The search looked for a band gap of 1.475 eV, within 0.060 eV, among 9 crystals that contain magnesium. Each candidate was calculated in turn in VASP at the LDA+SOC level.

Earlier calculations had given the mean nearest-neighbour distance for each candidate, listed in the table below.

```
candidate	mean nearest-neighbour distance (Å)
MgPd3 (Cu3Au type)	2.7359
MgBeSe2 (P3m1)	2.2926
MgZnSe2 (P3m1)	2.4488
LiMgAs (half-Heusler)	2.6371
MgSnSb2 (R3m)	2.7589
MgCdSe2 (P3m1)	2.5659
MgSnBi2 (R3m)	2.8506
MgTe (NiAs type)	2.9298
MgSe (rock salt)	2.6990
```

Earlier results for crystals that contain magnesium showed that those with a larger mean nearest-neighbour distance mostly had a smaller band gap, and this guided the choice of candidates. The first candidate was MgPd3, whose band gap came out as 0.000 eV. Too low. The search moved to a smaller mean nearest-neighbour distance and chose MgZnSe2, at 2.4488 Å, which gave 1.458 eV. This was the crystal sought, and the search ended after two runs.